Goal: among 8 point defects in crystals that contain nitrogen, one with a maximum gap near the Fermi level of 0.50 eV, within 0.04 eV. I run PBEsol in Quantum ESPRESSO on the candidates one after the other.

Listing the change in volume per atom of each candidate, taken from calculations done before:

\begin{tabular}{lrrr}
\hline
candidate & crystal structure & defect & change in volume (\%) \\
\hline
Sc3AlN4 & R-3m & 25\% S & 12.617 \\
ScInN2 & P2/m & 12.5\% Si & -1.732 \\
YGa3N4 & P-43m & Zn-doped, cell of 32 atoms & -2.789 \\
SiN2 & Pa-3 & Ga-doped, cell of 24 atoms & 2.849 \\
YScAlN3 & P3m1 & Pb-doped, cell of 24 atoms & 3.993 \\
Zr3Ge3N8 & R-3m & 16.7\% Nb & -0.577 \\
ScN & P6\_3/mmc & Sn-doped, cell of 32 atoms & 0.300 \\
GaN & wurtzite & Pb-doped, cell of 36 atoms & 3.255 \\
\hline
\end{tabular}

For point defects in crystals that contain nitrogen, earlier results suggest that when the change in volume per atom is larger, the maximum gap near the Fermi level is mostly smaller. That guides my next pick. The first candidate is Pb-doped GaN, and its maximum gap near the Fermi level comes out as 1.05 eV. To bring the value down I chose Pb-doped YScAlN3, whose change in volume per atom of 3.993 % is larger. Its result is 0.49 eV. This is within tolerance, so the search ends here after two runs.